Target effective hole mass among crystals of four elements

The 13 crystals of four elements are searched for an effective hole mass of 1.577 mₑ, within 0.050 mₑ, by calculating one candidate at a time with PBE+D3(BJ) in ABINIT. Earlier calculations provide the minimum direct gap of every candidate, listed below.

```
candidate           minimum direct gap (eV)
InH4NF4 (I4/mcm)                       4.12
InBiTeSe2 (R3m)                        0.47
Al4Te2SeS (Cm)                         1.16
In4Te2SeS (Cm)                         0.33
In8Te2Se3S3 (Pm)                       0.44
Ga4In4Se5S3 (P3m1)                     0.59
Ga4TeSe2S (R3m)                        0.37
BiSbTeSe2 (R3m)                        0.35
CdSiCS (P3m1)                          0.72
MgAl2SiO6 (P-3m1)                      1.46
BiSbTe2S (R3m)                         0.54
Al4TeSe2S (P3m1)                       1.23
Ga4Te2SeS (Cm)                         0.54
```

For crystals of four elements, earlier results link a larger minimum direct gap mostly to a larger effective hole mass. The search uses this to choose candidates.

1. Starting with Al4TeSe2S gives 0.309 mₑ.
2. Too low, hence a larger minimum direct gap. InH4NF4, at 4.12 eV, gives 1.573 mₑ.

The result is within the tolerance, and this crystal is the one sought.